A target effective electron mass among crystals of space group Pmm2

Among 14 crystals of space group Pmm2, which reaches an effective electron mass of 0.180 mₑ to within 0.020 mₑ? Calculations with VASP at the PBE level, one crystal at a time, decide it.

Earlier calculations give the band gap of each candidate:

| candidate | band gap (eV) |
|---|---|
| Al5GaAs6 | 1.41 |
| BaHf2SnO6 | 3.23 |
| Si3GeSn4O16 | 1.71 |
| AlIn3As2P2 | 0.37 |
| Y2Sc3AlIn2N8 | 0.92 |
| Mg2Zn2TeS3 | 1.05 |
| Mg2ScTaO6 | 2.60 |
| HfTiGe2O6 | 1.64 |
| Mg2Cd2Te3Se | 1.18 |
| Al5GaAs3P3 | 1.26 |
| CdPbTeSe | 0.49 |
| BaSrHfTiO6 | 2.49 |
| BaSn2PbO6 | 0.61 |
| Zr3HfS8 | 0.87 |

The choice is guided by earlier results for crystals of space group Pmm2: where the band gap is larger, the effective electron mass is mostly larger.

First up is AlIn3As2P2: 0.037 mₑ. Since the value is too low, we pick Zr3HfS8 with its larger band gap (0.87 eV) and obtain 0.193 mₑ. That matches 0.180 mₑ within tolerance, and this crystal is the one looked for, found after two runs.